# Screening crystals that contain boron for a target effective electron mass

The aim is to find, among 13 crystals that contain boron, one with an effective electron mass of 0.432 mₑ within 0.020 mₑ. Candidates are calculated one by one using LDA in CP2K 2026.2. The band gap of each candidate is known from earlier calculations and is listed below.

```
candidate   structure  band gap (eV)
B6PN5           P-6m2           0.55
AlInB2N4        P-4m2           1.96
InBO3            R-3c           2.93
ScIn2BN4           Cm           0.75
Sc3InB2N6          C2           0.66
ScBN2          Pmn2_1           0.68
BN              P-6m2           4.24
GaAg2BSeS3         P1           1.37
B5SbAs2P2        Imm2           0.47
AlGaBN3          P3m1           2.78
Ga3BP4            R3m           0.77
Sc2GaBN4           Pm           1.75
Al2GaBAs4          Cm           0.31
```

The search draws on a trend seen in earlier results for crystals that contain boron, where a larger band gap mostly comes with a larger effective electron mass.

1. We begin with ScBN2, which gives 0.752 mₑ.
2. The result lies above the target. We therefore move to a smaller band gap and try Al2GaBAs4 (0.31 eV), which gives 0.259 mₑ.
3. A linear estimate from the last two results suggests a band gap of roughly 0.44 eV. The nearest remaining candidate is B5SbAs2P2, at 0.47 eV, which yields 0.332 mₑ.
4. As the value falls short of the target, a crystal with a larger band gap is chosen next. This is Sc3InB2N6, at 0.66 eV, and the result is 0.432 mₑ.

With this result inside the tolerance, the crystal sought has been found.